The question here is which of 10 crystals of four elements has a band gap of 3.490 eV, within 0.100 eV, where the band gap is calculated with TASK in GPAW one candidate at a time. These calculations start from structures that had already been relaxed with PBE.

The following table lists the mean atomic mass of all candidates, which is already available.

\begin{tabular}{lr}
\hline
candidate & mean atomic mass (u) \\
\hline
Zn4TeSe2S (I-42m) & 72.39 \\
GaInSbP (Pmm2) & 84.32 \\
CaHgSnSe3 (P-6) & 99.38 \\
BaSrTi2O6 (Fm-3m) & 41.67 \\
SrIn2SbP (P6\_3mc) & 94.00 \\
Sr2ZrTiO6 (I4/m) & 41.03 \\
CaHgGeSe3 (P-6) & 91.70 \\
ZnHgTeSe (R3m) & 118.14 \\
Ti4Ni3PtSi4 (P-43m) & 56.25 \\
BaSrHf2O6 (I-42m) & 67.79 \\
\hline
\end{tabular}

The choice is guided by a pattern seen in earlier results for crystals of four elements: a higher mean atomic mass mostly comes with a smaller band gap. A first calculation for SrIn2SbP gives a band gap of 0.552 eV. Below target. The next choice is Sr2ZrTiO6, with a lower mean atomic mass of 41.03 u. Its result is 3.506 eV. With this result the search is complete, as this crystal is the one we set out to find.